Using the unnamed code with PBEsol, we look for the share of Lu replaced by La at which the Poisson's ratio of CsLuS2 (R-3m) comes to 0.256, to within 0.002. Sampling is restricted to 0, 33.3, 66.7 and 100 %, with nothing in between.

At 0 %, the first run gives 0.240. Too low: that was the outcome of the first run, made at the end of the available range. With the search now confined to one side, 33.3 % is tried next and gives 0.257. The target of 0.256 is met within the tolerance, and the search is complete after two runs.